This section describes a search for the biaxial strain in the (001) plane at which the calculated mean nearest-neighbour distance of GaB2PN2 (I-4m2) equals 1.7827 Å within 0.0020 Å. All runs used PBEsol+D3 as implemented in GPAW 26.7.0. Runs are available at -1.2, 0, +1.2 and +2.4 % and at no other settings.

We began at +2.4 %, which yields 1.7949 Å.
The current value is too high. As stretching a crystal usually moves its atoms apart, the appropriate next setting is 0 %, and this yields 1.7706 Å.
The last two values, joined by a straight line, point to about +1.2 %. Since +1.2 % is the closest available setting, it was used next and gives 1.7827 Å.
This lies within the tolerance, and the search ends here.

The table below lists all the calculations described above in the order in which they were carried out.

| strain (%) | mean nearest-neighbour distance (Å) |
|---|---|
| 2.4 | 1.7949 |
| 0 | 1.7706 |
| 1.2 | 1.7827 |